Target: a formation energy of -3.007 eV/atom within 0.080 eV/atom, among 14 crystals of space group Pmm2. Each candidate is calculated in turn with r2SCAN in VASP 6.6.1. Mean atomic mass, already known, for each candidate:

| candidate | mean atomic mass (u) |
|---|---|
| HgSnTeS | 120 |
| HfTa2NbC4 | 85 |
| TaPb2BiO6 | 90 |
| ZrNbW2N4 | 76 |
| CaTi2PbO6 | 44 |
| NiRuWMo | 110 |
| HfTi2VSi4 | 55 |
| TiTa2MoSi4 | 77 |
| CoRu3 | 91 |
| Zr2HfMoN4 | 64 |
| Ti2TaMoSi4 | 61 |
| Cd2Hg2Te2SeS | 124 |
| TaWSiC | 101 |
| Ni3Cu3Sn2 | 76 |

Among crystals of space group Pmm2, those with a higher mean atomic mass have mostly had a higher formation energy in earlier results, which guides the search.

The first candidate, Ti2TaMoSi4, gives -0.351 eV/atom. The result is too high, which points to a lower mean atomic mass. The next candidate is therefore CaTi2PbO6, with a mean atomic mass of 44 u, and it gives -3.014 eV/atom. Match found after two runs: this crystal meets -3.007 eV/atom within tolerance.